Below, the biaxial strain in the (001) plane is varied for W2TeO9 (P4/mmm) until its band gap lies within 0.030 eV of 0.965 eV. The calculations were done in VASP with r2SCAN. Results can be looked up for the settings -2, -1, 0 and +1 %, but not for any intermediate setting.

The search begins with a run at +1 %. The result is 0.369 eV. With the first run at the edge of the range and its value too low, there is just one direction left. We continue with −1 % and obtain 0.871 eV. That moved in the right direction but fell short, so we go on to −2 % and get 0.965 eV. The run at −2 % gives 0.965 eV and meets the target of 0.965 eV. In total we needed three runs.

Here are all the runs from this section, in the order they were made.

```
strain (%)	band gap (eV)
1	0.369
-1	0.871
-2	0.965
```